We look for the share of In replaced by Al that gives InP (zinc blende) a lattice parameter a of 5.510 Å, within 0.020 Å, using PBE calculations in GPAW. The available runs cover 0, 25, 50, 75 and 100 % and nothing in between.

At 0 %, the first calculation yields 5.946 Å. The search began at one boundary of the settings, where the value proved too high. Moving to the only side left, it tries 25 % and finds 5.831 Å. A straight line through the last two runs reaches the target at about 95 %. The nearest available setting is 100 %, which gives 5.512 Å. With the target reached within the tolerance, no further runs are needed. In total the search took three runs.

For reference, the runs appear below in the sequence in which they were made.

| share replaced (%) | a (Å) |
|---|---|
| 0 | 5.946 |
| 25 | 5.831 |
| 100 | 5.512 |